Search for the strain along [001] under uniaxial stress at which Ga3As2P (Cm) reaches a target effective electron mass

Sought: the strain along [001] under uniaxial stress at which Ga3As2P (Cm) has an effective electron mass of 0.052 mₑ, within 0.001 mₑ. Calculated with PBE+D3(BJ) in GPAW 26.7.0. The available settings are limited to -2.4, -1.2, 0, +1.2 and +2.4 %.

The first run, at 0 %, gives 0.055 mₑ.
Too high, with no direction known from one run. A second run at +1.2 % yields 0.052 mₑ.
This is within the tolerance. The search is complete after two runs.